**Target mean nearest-neighbour distance within crystals that contain nickel: candidate search**

The search covers 14 crystals that contain nickel, with a target mean nearest-neighbour distance of 2.37 Å and a tolerance of 0.01 Å. Calculations are made with LDA in Quantum ESPRESSO, one candidate at a time.

For each candidate, the known mean atomic mass is given in the following table.

| candidate | structure | mean atomic mass (u) |
|---|---|---|
| NbNiRuSi2 | I-4m2 | 61.77 |
| NiPtRu2 | P-6m2 | 113.98 |
| TiNiSi | half-Heusler | 44.88 |
| NiIrRu2 | P-6m2 | 113.26 |
| Ga2CoNi | P4/mmm | 64.27 |
| NiPdSi2 | Pmn2_1 | 55.32 |
| CoNiRuSi6 | P3m1 | 43.02 |
| MnNi | CsCl type | 56.82 |
| InCoNiCu | F-43m | 74.00 |
| MnFeNi6 | P4/mmm | 57.87 |
| HfNiSi | half-Heusler | 88.42 |
| NiMo | WC type | 77.32 |
| TaNi3CuW | R3m | 100.74 |
| NiAsSe | P2_13 | 70.86 |

Earlier results for crystals that contain nickel show that those with a higher mean atomic mass mostly have a larger mean nearest-neighbour distance. This is used to guide the choice of candidates. NiMo is calculated first, giving 2.59 Å. Too high. A lower mean atomic mass is chosen next, that of CoNiRuSi6 (43.02 u), which yields 2.30 Å. A straight line through the last two results puts the target at a mean atomic mass of about 51.30 u. NiPdSi2 comes nearest among those left (55.32 u) and gives 2.31 Å. Too low. A higher mean atomic mass is chosen next, that of NiAsSe (70.86 u), which yields 2.38 Å. This matches 2.37 Å within the tolerance, so the search is concluded with this crystal.